Calculations with PBE in ABINIT were used to find the biaxial strain in the (0001) plane that brings the density of Si (P6_3/mmc) to 2.170 g/cm³ within 0.006 g/cm³. The computed settings are restricted to 0, +1, +2 and +3 %.

At 0 %, the first calculation yields 2.283 g/cm³. Because stretching a crystal usually lowers its density and the present value is too high, setting +1 % was taken next. It gave 2.244 g/cm³. From a straight line through the previous two runs, the target is expected at about +2.9 %. The next run was therefore made at +3 % and gives 2.170 g/cm³. The result agrees with the target of 2.170 g/cm³ within the tolerance, so no further runs were made.